Which crystal should we pick? The candidates are 14 crystals of space group C2. The goal is a mean nearest-neighbour distance of 1.7802 Å, within 0.0500 Å. We compute the mean nearest-neighbour distance of each candidate separately, with r2SCAN+rVV10 in the unnamed code. Each candidate's mean atomic mass is known in advance. The table gives it:

| candidate | mean atomic mass (u) |
|---|---|
| Li4ZrCO6 | 18.9 |
| ZrWO5 | 50.7 |
| Rb4Ni3Pd3S8 | 60.8 |
| NbI2O | 90.7 |
| V2MnCdO7 | 34.7 |
| AuPd5C2 | 94.1 |
| LaYNb2O8 | 45.1 |
| CuAuSn6Bi2 | 139.1 |
| Li4TiCO6 | 15.3 |
| AgAuSn6Bi2 | 143.5 |
| Ga2Cu2Se3S | 66.9 |
| Li2TaNbO6 | 38.4 |
| AuPtSn6Bi2 | 152.2 |
| AuPdSn6Bi2 | 143.4 |

We can use a trend seen in crystals of space group C2. Those with a higher mean atomic mass mostly have a larger mean nearest-neighbour distance.

1. Candidate one is NbI2O, with a result of 2.3370 Å.
2. Since the value exceeds the target, the next candidate should have a lower mean atomic mass. This is V2MnCdO7, at 34.7 u, which yields 1.7872 Å.

This crystal is the one we were looking for.